# Finding a crystal with a chosen density among crystals of three elements

Goal: a density of 3.88 g/cm³, within 0.20 g/cm³, among 11 crystals of three elements. Method: LDA in SIESTA, applied to one candidate after another. For each candidate, the mean atomic mass is already known:

\begin{tabular}{lrr}
\hline
candidate & structure & mean atomic mass (u) \\
\hline
CdTiO3 & Pnma & 41.7 \\
LiCuO & Cmcm & 28.8 \\
GePbC2 & P-6m2 & 76.0 \\
BaMg2As2 & P-3m1 & 67.2 \\
NiPt3Te4 & R3m & 144.3 \\
Cu2SeI2 & Pmmm & 92.0 \\
Zn5TeSe4 & I-4m2 & 77.0 \\
SnPb2O4 & P1 & 85.3 \\
TiCo2O4 & spinel & 32.8 \\
Ga2PN & P-4m2 & 46.1 \\
Ti3VSi4 & Pmmm & 38.4 \\
\hline
\end{tabular}

Among crystals of three elements, a higher mean atomic mass mostly goes with a higher density. Earlier results show this. It guides which candidate to try next.

We calculate Zn5TeSe4 first. Its density is 5.68 g/cm³. The result is too high. Ga2PN has a lower mean atomic mass, namely 46.1 u. It comes out at 5.04 g/cm³. The last result is too high. So the next candidate has a lower mean atomic mass: LiCuO, at 28.8 u. It gives 4.02 g/cm³. This crystal is the one sought. The search took three runs.